This section determines the share of Se replaced by S that gives VCu3Se4 (P-43m) a band gap of 1.031 eV, within 0.010 eV, from r2SCAN calculations in GPAW. The available settings are limited to 0, 25, 50, 75 and 100 %.

The first run, at 100 %, gives 1.184 eV.

The result at the extreme setting exceeds the target, which leaves settings on a single side. Of these, 50 % is the next to run, and it returns 1.033 eV.

This satisfies the tolerance, and the search concludes.